**Screening crystals that contain magnesium for a target heat capacity at 300 K**

Goal: find a crystal among 13 crystals that contain magnesium with a heat capacity at 300 K of 23.2 J/(K·mol of atoms) ± 0.1 J/(K·mol of atoms). Each candidate gets its own PET-OMAD-S run in UPET 0.3.1. The mean atomic mass is already known for each candidate:

```
candidate	mean atomic mass (u)
MgPtSb (half-Heusler)	113.72
Ca2MgPd2 (Immm)	63.46
MgZnS2 (P-4m2)	38.45
Mg4AgAu3 (Im-3m)	99.50
MgSiSe3 (R-3)	57.86
Ba2Mg4Bi3As (Cm)	107.37
MgCd2Te2S (I-4m2)	89.40
MgSnO3 (R-3)	38.20
Mg3PbS4 (Pm-3m)	51.04
Li2MgIn (Heusler)	38.25
NaMgSb (P4/nmm)	56.35
MgCd (Pmma)	68.36
Na4Mg3ZnAs4 (I-42m)	44.16
```

Earlier results for crystals that contain magnesium show that those with a higher mean atomic mass mostly have a higher heat capacity at 300 K as well. That guides which candidate to try.

1. MgCd goes first and comes out at 25.0 J/(K·mol of atoms).
2. The result is above the target, so the next candidate should have a lower mean atomic mass. MgSnO3 has 38.20 u and comes out at 19.2 J/(K·mol of atoms).
3. The last two results, joined by a straight line, point to a mean atomic mass of about 59.00 u. Among the candidates left, MgSiSe3 is nearest, with 57.86 u, and gives 23.4 J/(K·mol of atoms).
4. A linear estimate from the two most recent results suggests a mean atomic mass of approximately 56.92 u. The nearest remaining candidate is NaMgSb, with 56.35 u, which yields 24.8 J/(K·mol of atoms).
5. Against the rule of thumb, NaMgSb moved away from the target. Mean atomic mass is a guide, not the whole story. Since we are above the target, we move to a lower mean atomic mass. The candidate is Li2MgIn (38.25 u), and it gives 23.2 J/(K·mol of atoms).

This crystal fits the target of 23.2 J/(K·mol of atoms). The search ends here.